Ta2C (CdI2 type): finding the biaxial strain in the (0001) plane that gives the wanted mean nearest-neighbour distance

I looked for the biaxial strain in the (0001) plane that gives Ta2C (CdI2 type) a mean nearest-neighbour distance of 2.209 Å, allowing 0.002 Å either way. The calculations use PBE in CP2K. The available runs cover -2, -1, 0, +1 and +2 % and nothing in between.

The run at -1 % comes out at 2.181 Å.

At this point the value was too low, and it is known that stretching a crystal usually moves its atoms apart. Following that, I tried +1 %, which gave 2.200 Å.

A linear estimate gives about +1.9 %. The nearest available setting is +2 %, and there the value is 2.210 Å.

This lies close enough to the target of 2.209 Å, and I stopped after three runs.